Searching crystals that contain arsenic for a target estimated Vickers hardness

We searched 8 crystals that contain arsenic for an estimated Vickers hardness of 6.12 GPa (tolerance 0.10 GPa), calculating one candidate after another with PET-OMat-S in UPET 0.3.1. For each candidate, the volume per atom from earlier calculations is as follows:

| candidate | structure | volume per atom (Å³) |
|---|---|---|
| Al3Sb2As | P3m1 | 27.94 |
| AlGaAsP | I2_12_12_1 | 22.21 |
| Ga2AsP | R3m | 22.30 |
| AlGa2As2N | Pm | 18.74 |
| B3SbAsP | Imm2 | 14.57 |
| In2AsP | R3m | 28.02 |
| Ga7As5P2 | R3m | 22.95 |
| Al2AsP | R3m | 22.16 |

Earlier results for crystals that contain arsenic suggest that the estimated Vickers hardness is mostly lower where the volume per atom is larger, and the search uses this as a guide. For AlGa2As2N, the first candidate, the estimated Vickers hardness is 7.13 GPa. The value is too high, so the next candidate, Al2AsP, has a larger volume per atom (22.16 Å³). It yields 6.45 GPa. From the last two runs, a linear estimate points to a volume per atom of about 23.82 Å³. Ga7As5P2, with 22.95 Å³, is closest among the rest and yields 6.11 GPa. This is the crystal sought, so the search ends here.